Using PBE in GPAW, the minimum direct gap was calculated for one candidate at a time, to find which of 10 films with (100) faces reaches 2.234 eV, within 0.050 eV. Below, each candidate is listed with its mean nearest-neighbour distance as found in earlier calculations.

```
candidate         crystal structure    film  mean nearest-neighbour distance (Å)
AlGa2Sb2As(100)                Imm2   8.6 Å                                 2.58
GaInTeSe(100)                    C2  12.7 Å                                 2.68
CaPbB4C4(100)                  I422  10.8 Å                                 1.74
Al2AsP(100)                   P-4m2  17.9 Å                                 2.41
SiO2(100)                    Pna2_1  10.3 Å                                 1.60
Al2Ga2InSb5(100)               Imm2   8.9 Å                                 2.70
AlGa2As3(100)                  Imm2  10.2 Å                                 2.47
CaPbO2(100)                    Pmma   4.9 Å                                 2.24
ZrGeO4(100)                    Cmmm  13.2 Å                                 1.93
Ge4Se5S3(100)                    C2  15.3 Å                                 2.31
```

Earlier results for films with (100) faces show that those with a larger mean nearest-neighbour distance mostly have a smaller minimum direct gap. This guides the choice of the next candidate. The first candidate is Al2Ga2InSb5(100), whose minimum direct gap comes out at 0.789 eV. The result lies below the target. We therefore moved to a smaller mean nearest-neighbour distance and tried CaPbB4C4(100) (1.74 Å), which gives 0.899 eV. That is too low, so a crystal with a smaller mean nearest-neighbour distance comes next: SiO2(100), with a mean nearest-neighbour distance of 1.60 Å. It gives 2.266 eV. This crystal is the one we were looking for, so the search stops here.